## Candidates for a target minimum direct gap among crystals that contain rubidium

Sought: a crystal, out of 11 crystals that contain rubidium, whose minimum direct gap is within 0.200 eV of 1.653 eV. Method: LDA. Program: GPAW. One candidate per run. The crystal structures were relaxed beforehand with r2SCAN. Each candidate is listed with its mean atomic mass, which is already known.

| candidate | mean atomic mass (u) |
|---|---|
| Rb2NaRhF6 (Fm-3m) | 41 |
| RbSe3Cl (R3m) | 72 |
| RbKS3 (Cmc2_1) | 44 |
| RbKTe3 (Cmc2_1) | 101 |
| CsRb2ScF6 (I4/m) | 46 |
| CsRbPtI6 (F-43m) | 131 |
| Rb2InAgCl6 (Fm-3m) | 61 |
| Rb2KAsF6 (Fm-3m) | 40 |
| Rb2SnF6 (Fm-3m) | 45 |
| RbTaN2 (R-3m) | 74 |
| RbGeI3 (cubic perovskite) | 108 |

Among crystals that contain rubidium, a higher mean atomic mass mostly goes with a smaller minimum direct gap, according to earlier results. The choice of the next candidate follows this trend.

The first candidate is Rb2KAsF6. Its minimum direct gap comes out as 4.420 eV. The value is above the target. The next candidate, RbTaN2, has a higher mean atomic mass (74 u) and gives 1.644 eV. This is within the tolerance of the target, so this crystal is the one sought.